The question here is what biaxial strain in the (10-10) plane brings the minimum direct gap of YScAl2O6 (P-3m1) to 5.739 eV, within 0.010 eV. Runs with mBJ in VASP are used to find it. All crystal structures in this set come from an earlier relaxation with r2SCAN. Within this data set, results can only be looked up at -2.4, -1.2, 0, +1.2 and +2.4 %.

Starting at −1.2 %, the calculation gives 5.766 eV. That is too high, but one result alone does not tell which way to move. So the next run is at +1.2 %, which gives 5.629 eV. One of the runs at −1.2 % and +1.2 % is above the target and the other below, so 0 % is tried next. It gives 5.736 eV. This meets the target of 5.739 eV within the tolerance. The search took three runs in total.